We have 15 films with (110) faces. We want one with a work function of 3.732 eV, give or take 0.100 eV. Each candidate is calculated separately with RPBE in SIESTA.

For each candidate, the mean nearest-neighbour distance has been calculated before. These values are collected below.

| candidate | crystal structure | film | mean nearest-neighbour distance (Å) |
|---|---|---|---|
| Al3In2Ni5(110) | – | 10 Å, In at the surface | 2.48 |
| AgAu(110) | P4/mmm | 10.3 Å | 2.94 |
| CrAu4(110) | I4/m | 4.6 Å | 2.80 |
| AlNi(110) | – | 10 Å, Al at the surface | 2.47 |
| Li5Ga6In4Ru5(110) | – | 11 Å, In at the surface | 2.62 |
| LaYMg2Ag4(110) | – | 10 Å, Y at the surface | 3.06 |
| LiGa2Ru(110) | – | 11 Å, Ga at the surface | 2.60 |
| LaMgAg2(110) | – | 10 Å, La at the surface | 2.99 |
| Al3Ni5Sn2(110) | – | 10 Å, Sn at the surface | 2.48 |
| Al3Fe2Ni5(110) | – | 10 Å, Fe at the surface | 2.46 |
| WMoSi4(110) | C2/m | 8.9 Å | 2.57 |
| BSb(110) | zinc blende | 5.5 Å | 2.29 |
| Li5Ga6Ru5Ge4(110) | – | 11 Å, Ge at the surface | 2.60 |
| SrHg(110) | CsCl type | 8.5 Å | 3.35 |
| Zn2NiPt(110) | – | 9 Å, Ni at the surface | 2.56 |

We can use earlier results for films with (110) faces. In these, a larger mean nearest-neighbour distance usually comes with a smaller work function. So the mean nearest-neighbour distance helps us choose.

1. The search starts at Zn2NiPt(110). There the work function is 4.190 eV.
2. The target is lower than this. We move to a crystal with a larger mean nearest-neighbour distance. That is Li5Ga6In4Ru5(110), at 2.62 Å. The result is 3.731 eV.

Here we have found the crystal we were looking for. No more candidates need checking.